Search among films with (11-20) faces for a crystal with a given ionisation energy

Which of 10 films with (11-20) faces has an ionisation energy of 7.35 eV within 0.09 eV? The ionisation energy is calculated with PW91 in SIESTA 5.4.2, one candidate at a time. The structures had been relaxed with PBE before these calculations. Previously calculated band gaps of the candidates are given in the table below.

```
candidate	crystal structure	film	band gap (eV)
Al2BAs3(11-20)	P3m1	7.7 Å	0.93
CaHCl(11-20)	P6_3/mmc	3.8 Å	3.11
AlGaAsN(11-20)	P3m1	5.4 Å	0.51
ZnBeO2(11-20)	P3m1	5.9 Å	2.71
BaCuP(11-20)	P6_3/mmc	4.2 Å	1.00
InBPN(11-20)	P3m1	8.4 Å	0.52
Al3GaInAs5(11-20)	R3m	6.2 Å	0.43
Li2TaSbO6(11-20)	R-3	7.8 Å	1.97
NaHClF(11-20)	R3m	4.1 Å	5.63
GaInN2(11-20)	R3m	8.5 Å	0.62
```

Earlier results for films with (11-20) faces show that those with a larger band gap mostly have a higher ionisation energy, which guides the choice.

For the first candidate, InBPN(11-20), the ionisation energy is 4.81 eV.

Too low. The next candidate has a larger band gap: CaHCl(11-20), at 3.11 eV, gives 5.46 eV.

Since the result is too low, we turn to a larger band gap and take NaHClF(11-20) (5.63 eV). It gives 7.37 eV.

This crystal matches the target of 7.35 eV within tolerance and is the one sought, found after three runs.